## Crystals that contain zirconium: locating a target formation energy

Calculations with PBEsol in VASP, done one candidate at a time, are used to find which of 12 crystals that contain zirconium has a formation energy of -0.501 eV/atom within 0.100 eV/atom.

Each candidate's volume per atom, taken from earlier calculations, is shown in the following table.

```
candidate          volume per atom (Å³)
ZrV3O8 (C2/m)                     10.41
Zr2HfTi2N5 (R-3m)                 10.75
ZrAl2Ru3 (P-3m1)                  14.46
Zr5HfCN5 (P3m1)                   11.89
CaZrAl2O6 (R32)                    9.80
ZrTi3Si3Ge (Pm)                   15.53
ZrZnAg2 (Heusler)                 17.20
ZrHf2TiO8 (R3m)                   10.27
ZrHfWN3 (P3m1)                    10.97
Zr2TaGeO8 (P-4m2)                 10.85
ZrSi2GeSe8 (I-4)                  21.87
Zr2SiGeO8 (P3)                    23.99
```

In earlier results for crystals that contain zirconium, crystals whose volume per atom is larger mostly had a higher formation energy. The search follows this rule within the family. Starting with Zr5HfCN5 gives -1.822 eV/atom. With the result too low, ZrZnAg2 is chosen for its larger volume per atom of 17.20 Å³. It returns -0.121 eV/atom. Joining the two latest results by a straight line points to a volume per atom of roughly 16.01 Å³. ZrTi3Si3Ge, with 15.53 Å³, is nearest among those left and yields -0.826 eV/atom. Results so far, together with the search rule, put the volume per atom of the sought crystal between 15.53 Å³ and 17.20 Å³. Among the untried candidates, none lies in this range, so the search stops here after three runs. The closest value, -0.826 eV/atom, was that of ZrTi3Si3Ge.